Using PET-OMAD-S in UPET, we calculate the maximum zone-centre phonon frequency without LO shift of 11 crystals that contain hydrogen one at a time until one reaches 1641 cm⁻¹, within 100 cm⁻¹. The following table gives the volume per atom of every candidate, as found in earlier calculations.

| candidate | volume per atom (Å³) |
|---|---|
| NaHF2 (I4/mcm) | 9.903 |
| LuH2Cl (P6/mmm) | 14.774 |
| Ca2AsH (P4/mmm) | 21.189 |
| Li3AgH8N4 (I-4) | 8.378 |
| SrAlSnH (P3m1) | 21.407 |
| MoPbH2O6 (R-3) | 9.399 |
| Na2HCl (P4/mbm) | 18.098 |
| ZrMoH2O6 (R-3) | 9.000 |
| NaHO (P2_1/m) | 10.331 |
| Sr2HgH6 (I4/mmm) | 12.364 |
| TiH2 (I4/mmm) | 6.951 |

Among crystals that contain hydrogen, a larger volume per atom has mostly gone together with a lower maximum zone-centre phonon frequency without LO shift in earlier results. This trend, which we apply only within crystals that contain hydrogen, guides our choice.

The first candidate is Ca2AsH, whose maximum zone-centre phonon frequency without LO shift comes out at 860 cm⁻¹. Since the result is below the target, we turn to a crystal with a smaller volume per atom, namely Na2HCl (18.098 Å³). It gives 790 cm⁻¹. This goes against the rule of thumb, since Na2HCl lands further from the target. Other things than the volume per atom matter too, and the search carries on. Since the result is below the target, we turn to a crystal with a smaller volume per atom, namely Sr2HgH6 (12.364 Å³). It gives 1371 cm⁻¹. Taking the last two results as points on a straight line places the target at a volume per atom near 9.699 Å³. With 9.903 Å³, NaHF2 is the nearest remaining candidate. It gives 1660 cm⁻¹. The search is thus finished after four runs, since this crystal is the one we set out to find.